Target for Cs2O (R-3m): a lattice parameter c of 18.884 Å, within 0.090 Å. I vary the pressure and calculate each setting with PET-OMAD-S in UPET. I can only run the calculations at 0, 1.5, 3 and 4.5 GPa.

I start at 0 GPa, which gives 20.699 Å.

The last result is too high, and pressure usually shortens the lattice parameters. I therefore chose 1.5 GPa as the next setting. Result: 18.937 Å. That is within the tolerance, so I stop here after two runs.